**Search over biaxial strain in the (001) plane for a wanted density of CdSnO3 (C2/m)**

For CdSnO3 (C2/m), the biaxial strain in the (001) plane was sought at which the density equals 7.211 g/cm³, within 0.020 g/cm³. The answer was obtained from PET-OMAD-S calculations in UPET. Runs can only be carried out at the following settings: -3, -2, -1 and 0 %.

A first run was made at 0 % and gave 6.962 g/cm³. Because the result so far was too low and stretching a crystal usually lowers its density, -1 % was chosen next. It gave 7.063 g/cm³. A straight line through the last two runs reaches the target at about -2.5 %. The nearest available setting, -2 %, was run next and gave 7.170 g/cm³. This moved toward the target but not far enough, and the next run was made further on, at -3 %. It gave 7.279 g/cm³. The search ended without a suitable setting. The results for -3 % and -2 %, which are neighbours among the available settings, enclose the target of 7.211 g/cm³, yet both lie outside the tolerance. -2 % comes closest, at 7.170 g/cm³, and linear interpolation between the two gives about -2.4 % for the target.